# Sn2AsBr (Amm2): strain along [100] under uniaxial stress needed for a chosen transverse strain

This search looks for the strain along [100] under uniaxial stress that brings the transverse strain of Sn2AsBr (Amm2) to 0.656 %, within 0.090 %, using rev-vdW-DF2 in VASP. Calculations are available at -3, -1.5, +1.5 and +3 % and at no other settings.

A first calculation at −3 % yields 0.955 %.

A crystal that is stretched in one direction usually shrinks across it. With the current value too high, that points to −1.5 %, which gives 0.487 %. The target of 0.656 % is bracketed by −3 % and −1.5 %, adjacent settings whose results both fall outside the tolerance. The nearer one is −1.5 % (0.487 %). By straight-line interpolation the target would be reached at about −2.0 %.